# Control of the change in volume per atom of Ni2SiGe (P2_1/m) by pressure

RPBE calculations with SIESTA locate the pressure giving Ni2SiGe (P2_1/m) a change in volume per atom of -3.98 % (tolerance 0.20 %). The accessible settings are restricted to 2, 4, 6 and 8 GPa.

At 8 GPa, the result is -5.06 %. An end setting was tried first, and its result fell below the target. Settings on one side are left, so 6 GPa is run next, yielding -3.85 %. This is within tolerance of the target, and no further runs are needed. Interpolation between the runs places exactly -3.98 % at about 6.21 GPa.